At which biaxial strain in the (001) plane does the strain normal to the plane of TaW6Mo (P2/m) reach 1.48 %, within 0.20 %? I answer this with PBE calculations in CP2K. Runs are available at -2, -1, +1 and +2 % and at no other setting.

I begin with -2 %, which yields 1.84 %. The current result is too high. I use the fact that a crystal that is stretched in a plane usually gets thinner across it to choose the side, and run -1 %. The result is 0.91 %. No setting reaches the target within the tolerance. The neighbouring settings -2 % and -1 % give results on either side of 1.48 %, but neither is close enough. The closest is -2 %, with 1.84 %. A straight line between the two results reaches 1.48 % at about -1.6 %.